## Finding the biaxial strain in the (001) plane that gives LaMnZn2 (P4/mmm) a chosen mean nearest-neighbour distance

Problem: find the biaxial strain in the (001) plane for which the calculated mean nearest-neighbour distance of LaMnZn2 (P4/mmm) lies within 0.002 Å of 2.732 Å. Method: PBEsol, in VASP. Only the following settings are available for runs: -2.25, -1.5, -0.75 and 0 %.

The run at -1.5 % comes first and gives 2.742 Å. At this stage the value is too high. Physics helps with the next step: stretching a crystal usually moves its atoms apart. We therefore choose -2.25 %, which gives 2.731 Å.

Since this is within the tolerance, the search is finished after two runs. An interpolation between the runs places the exact value of 2.732 Å at about -2.182 %.